A search among crystals that contain tin for a wanted value of maximum zone-centre phonon frequency without LO shift

The aim was to find, among 12 crystals that contain tin, a crystal whose maximum zone-centre phonon frequency without LO shift is 592 cm⁻¹ to within 30 cm⁻¹. Each candidate was calculated separately using PBEsol in VASP.

The mean nearest-neighbour distance of each candidate is known from earlier calculations and is listed below.

\begin{tabular}{lr}
\hline
candidate & mean nearest-neighbour distance (Å) \\
\hline
InCuSn2 (P4/mmm) & 3.15 \\
GeSn3O8 (P2/m) & 1.99 \\
SrGeSn (P-6m2) & 2.98 \\
RhSn (NiAs type) & 2.67 \\
MoSn2 (I4/mmm) & 2.88 \\
Sn2AsP (R3m) & 2.57 \\
TiSi2SnO8 (Pmmm) & 1.85 \\
Cu2SnBi (P-6m2) & 2.61 \\
SnPbTeSe (P4/mmm) & 3.10 \\
Na2WSnO6 (R-3) & 2.02 \\
CuAgSn2 (P3m1) & 2.73 \\
Ge3SnTe4 (R3m) & 2.87 \\
\hline
\end{tabular}

The choice of the next candidate is guided by earlier results for crystals that contain tin, in which a larger mean nearest-neighbour distance mostly coincided with a lower maximum zone-centre phonon frequency without LO shift.

Starting with Cu2SnBi, the result is 210 cm⁻¹. Too low, so Na2WSnO6 was next, as its mean nearest-neighbour distance of 2.02 Å is smaller. The result was 896 cm⁻¹. That is too high, so the next candidate should have a larger mean nearest-neighbour distance: Sn2AsP, at 2.57 Å. It gave 363 cm⁻¹. I have to report that the search did not turn up the crystal. From the data collected so far, and following the selection rule, its mean nearest-neighbour distance ought to lie between 2.02 Å and 2.57 Å. No candidate that has not yet been tried sits in that window. For reference, the closest result was 363 cm⁻¹ for Sn2AsP.